**Finding the strain along [11-20] under uniaxial stress at which CaZn3O4 (R3m) reaches a target density**

We want the strain along [11-20] under uniaxial stress at which CaZn3O4 (R3m) has a density of 4.874 g/cm³. A tolerance of 0.008 g/cm³ is allowed. The runs use PBEsol in the unnamed code. Runs are possible only at -3.6, -2.4, -1.2 and 0 %.

First run: 0 %. Result: 4.804 g/cm³. The current result is too low. We know that stretching a crystal usually lowers its density. So we move to −1.2 %. The result there is 4.818 g/cm³. Not far enough yet. The next run goes on to −3.6 %. It gives 4.973 g/cm³. From the last two runs, a linear estimate gives about −2.1 %. The closest setting we can use is −2.4 %. This gives 4.878 g/cm³. Close enough. The search stops after four runs.